# Searching crystals that contain lithium for a given longitudinal speed of sound

Which of 12 crystals that contain lithium has a longitudinal speed of sound of 4.043 km/s, within 0.100 km/s? The longitudinal speed of sound is calculated with PBE in VASP, one candidate at a time. The volume per atom of each candidate is known from earlier calculations and is listed below.

| candidate | structure | volume per atom (Å³) |
|---|---|---|
| Li2NbBiO6 | R-3 | 11.579 |
| Li3SbS4 | P-43m | 29.376 |
| Li4I3Cl | Pm-3m | 25.090 |
| NaLi2AgS2 | P-4m2 | 18.885 |
| Li4ZnCdCl8 | F-43m | 21.339 |
| Li2SnN2 | P-3m1 | 10.302 |
| Li2LaCd | Heusler | 23.393 |
| LiInSe2 | I-42d | 27.055 |
| Na3LiBrCl3 | R3m | 29.104 |
| Li6MoO6 | R-3 | 9.940 |
| LiMg2Hg | Heusler | 19.505 |
| Li3LaSbP | P3m1 | 20.465 |

For crystals that contain lithium, earlier results suggest that a larger volume per atom usually comes with a lower longitudinal speed of sound, so the choice follows that trend.

For Li2NbBiO6, chosen first, the result is 6.069 km/s. The result is above the target. The next candidate should have a larger volume per atom, and Li4ZnCdCl8 (volume per atom 21.339 Å³) gives 4.085 km/s. This crystal is the one sought, and the search ends.